The lattice parameter a of SrO (rock salt) depends on the pressure. We look for the pressure at which it equals 5.06 Å, within 0.01 Å. All runs use PET-OMAD-S in UPET 0.3.1. Runs are possible only at the settings 0, 3, 6, 9 and 12 GPa.

A first calculation at 0 GPa yields 5.12 Å. The value so far is too high. We know that pressure usually shortens the lattice parameters. This tells us which side to search. The next setting is 3 GPa, and it gives 5.07 Å. The value matches the target within the tolerance. The search is complete after two runs.